Selecting from crystals of two elements by density

Problem: which of 10 crystals of two elements has a density of 15.28 g/cm³, within 0.40 g/cm³? We calculate the density one candidate at a time, with PBE in the unnamed code. For all candidates, the mean atomic mass is known in advance. The values are as follows.

```
candidate	mean atomic mass (u)
ZrB2 (fluorite)	38
GaSe4 (P4/mcc)	77
Si2Sn5 (I4/mmm)	93
CdF2 (fluorite)	50
KSc2 (rutile)	43
CdSe (R3m)	96
TlRh2 (CdI2 type)	137
AlRu5 (P4/mmm)	89
Hf5H2 (I4/mmm)	128
TiW3 (Cu3Au type)	150
```

Among crystals of two elements, a higher mean atomic mass mostly goes with a higher density. This is known from earlier results. It helps us choose the next candidate.

Step 1: calculate Hf5H2. The result is 11.89 g/cm³.

The last result lies below the target. We pick TiW3, since its mean atomic mass of 150 u is higher. Its result is 15.08 g/cm³.

That is close enough to 15.28 g/cm³. This crystal is our answer.